At which strain along [0001] under uniaxial stress does the uniaxial stress of ZnS (R3m) come to 0.65 GPa, within 0.10 GPa? This is answered with PET-MAD-S 1.6 in UPET. The calculations cover only the settings -1, -0.5, +0.5 and +1 %.

A first run is made at +1 %. The result is 1.21 GPa.

The next run uses +0.5 % and gives 0.61 GPa. This choice follows from the last result, which was too high, and from the fact that more stretching needs more tensile stress. This lies close enough to the target of 0.65 GPa. The search stops after two runs.